### Finding the pressure that gives ZnS (P6_3mc) the wanted volume per atom

We're searching for the pressure that gives ZnS (P6_3mc) a volume per atom of 17.91 Å³, plus or minus 0.08 Å³, by running SevenNet-0+D3(BJ) in SevenNet at several settings. Runs exist for 0, 2, 4, 6 and 8 GPa. Those are the only settings we can pick from.

Our first setting is 6 GPa, and it gives 18.23 Å³. The value so far is too high. We know that pressure lowers the volume per atom, so the next setting should lie on the side that corrects this. That points to 8 GPa, which gives 17.88 Å³. This is close enough to the target of 17.91 Å³, and we can stop.